At which pressure does Ni3PdGe4 (Pm) have a lattice parameter b of 3.357 Å, within 0.006 Å? To be answered by PET-OMat-S calculations in UPET. Runs are available only at 0, 5, 10 and 15 GPa.

Initial setting 0 GPa, result 3.485 Å. 10 GPa was chosen next because pressure usually shortens the lattice parameters and the value so far is too high. It gives 3.391 Å. A line through the last two results gives about 13.6 GPa. Nearest setting is 15 GPa, result 3.355 Å. The result is close enough to 3.357 Å. Search ends.